I looked for the pressure at which Ti2Fe4SnC (P4/mmm) has a density of 8.536 g/cm³, within 0.020 g/cm³. The runs used LDA in VASP 6.6.1. Keep in mind that the settings are limited to 0, 2.5, 5 and 10 GPa.

I started at 0 GPa. That gave 8.373 g/cm³. The value so far is too low. We know that pressure raises the density. So I tried 5 GPa next. It gives 8.536 g/cm³. This lies within the tolerance of the target. The search took two runs.